At which biaxial strain in the (001) plane does the Fermi velocity of WMo (CsCl type) reach 6.27 ×10⁵ m/s, within 0.03 ×10⁵ m/s? Calculations with optB88-vdW in CP2K answer this. Runs are possible only at -1, 0, +1 and +2 %.

First run: at 0 %, the value is 6.37 ×10⁵ m/s. This is too high. One run does not show which way to go. A second run at -1 % gives 6.39 ×10⁵ m/s.

The last change made things worse. We switch to the other side and try +1 %. There the value is 6.21 ×10⁵ m/s. The target of 6.27 ×10⁵ m/s lies between the results for 0 % and +1 %. Neither result is within the tolerance. The closer one is +1 %, with 6.21 ×10⁵ m/s. A straight line between the two results reaches the target at about +0.6 %.